The share of Ba replaced by Sr required for Ba (bcc) to have a Young's modulus of 29.8 GPa, within a tolerance of 0.2 GPa, is found through a series of revPBE calculations in SIESTA 5.4.2. Runs can be carried out at 0, 25, 50, 75 and 100 %, and at no other setting.

Starting at 50 %, the calculation returns 32.8 GPa. The value is above the target, but one result cannot show how the setting should change. A second run at 25 % gives 34.7 GPa. A straight line through the last two runs reaches the target at about 89 %. The nearest available setting is 100 %, which gives 29.1 GPa. The target falls between the values obtained at 50 % and 100 %. A run at 75 %, which lies between these settings, yields 29.7 GPa. The result therefore matches the target of 29.8 GPa within the tolerance, and no further runs are needed. Between the calculated points, the exact target of 29.8 GPa corresponds to roughly 74.2 %.